Among 11 crystals that contain gallium, we look for one with a formation energy of −1.64 eV/atom within 0.07 eV/atom. SevenNet-l3i5+D3(BJ) calculations in SevenNet 0.13.0 handle one candidate after the other. From earlier calculations, the mean nearest-neighbour distance of every candidate is known:

| candidate | structure | mean nearest-neighbour distance (Å) |
|---|---|---|
| GaInS3 | R3c | 2.4101 |
| Zn3AlGaO6 | R3m | 1.9454 |
| AlGaAg2S4 | Ama2 | 2.3016 |
| Ga4InAs4P | Cm | 2.4344 |
| Mg2AlGa3O8 | R-3m | 1.9585 |
| GaInP2 | P3m1 | 2.4119 |
| GaBiO3 | R3c | 2.0277 |
| Ga6TeSe5 | Cm | 2.4753 |
| GaInN2 | P3m1 | 2.0047 |
| GaIn2N3 | Cc | 2.0320 |
| Al5GaIn2Sb4As4 | P1 | 2.5332 |

This trend holds for crystals that contain gallium in earlier results: as the mean nearest-neighbour distance gets larger, the formation energy mostly gets higher. It guides which candidate comes next.

The first candidate is Zn3AlGaO6, with a formation energy of −1.90 eV/atom. Too low, so we choose GaBiO3, whose mean nearest-neighbour distance is larger at 2.0277 Å. Its result is −1.60 eV/atom. The result falls within the tolerance of the target, so this crystal is the one sought, found after two runs.